We want to know the biaxial strain in the (001) plane for which the density of KSc3VP4 (P-43m) comes to 2.48 g/cm³ within 0.01 g/cm³. Calculations with LDA, carried out in VASP 6.6.1, will tell us. Only -2.4, -1.2, 0, +1.2 and +2.4 % are available as settings for the runs, and any answer must be chosen from among them.

The first calculation, at 0 %, yields 2.50 g/cm³. Since the value is too high and stretching a crystal usually lowers its density, there is no need to test settings on the other side. The next run, at +1.2 %, produces 2.48 g/cm³. This lies within the tolerance of the target, so the search ends here.